Calculations with PBEsol in CP2K are performed on one candidate at a time to find which of 9 crystals that contain calcium has a band gap of 2.5 eV, within 0.1 eV.

Values of the formation energy are available from earlier calculations for all candidates and are collected in the table below.

```
candidate,formation energy (eV/atom)
CaY4CdSe8 (F-43m),-1.674
SrCa2O3 (Immm),-2.758
CaPbS2 (R-3m),-1.357
CaTi2S4 (spinel),-1.510
Ca2Mn3O8 (C2/m),-2.321
CaIr2As2 (I4/mmm),-0.445
Ca3La3Cd2 (R-3m),-0.072
Ca3SnO (Pm-3m),-1.666
Ba2CaWO6 (I4/m),-2.956
```

Earlier results indicate that, within crystals that contain calcium, the band gap mostly falls as the formation energy rises: those with a higher formation energy have a smaller band gap. The search was directed on this basis. The first crystal examined is CaIr2As2, and its band gap is 0.0 eV. To raise the result, a crystal with a lower formation energy is selected: Ca2Mn3O8 (−2.321 eV/atom). Its calculation yields 1.1 eV. The value is too low, and Ba2CaWO6, having a lower formation energy of −2.956 eV/atom, is therefore examined. It gives 2.9 eV. A straight-line estimate through the latest two results gives a formation energy of about −2.815 eV/atom. Of the candidates not yet calculated, SrCa2O3 lies nearest, at −2.758 eV/atom, and yields 2.8 eV. After four runs, the search was concluded without a match. A formation energy between −2.758 eV/atom and −2.321 eV/atom is indicated for the sought crystal by the guiding rule and the data collected, but no untried candidate lies within that range. The nearest result was that of SrCa2O3, 2.8 eV.